## The maximum zone-centre phonon frequency without LO shift of HfSiO4 (I4_1/amd) as a function of pressure, with a search for a target value

The question is which pressure brings the maximum zone-centre phonon frequency without LO shift of HfSiO4 (I4_1/amd) to 1080 cm⁻¹ within 3 cm⁻¹. I calculate this with PBEsol in Quantum ESPRESSO. Only the settings 0, 3, 6 and 12 GPa can be calculated here.

Starting at 0 GPa, I get 1013 cm⁻¹.

The first run uses the setting at one end of the range and gives a value that is too low. Only settings on one side remain, so 3 GPa comes next. It gives 1030 cm⁻¹.

A linear estimate gives about 11.8 GPa. The nearest setting to that is 12 GPa, where the result is 1080 cm⁻¹.

That is close enough to the target of 1080 cm⁻¹, and the search ends here.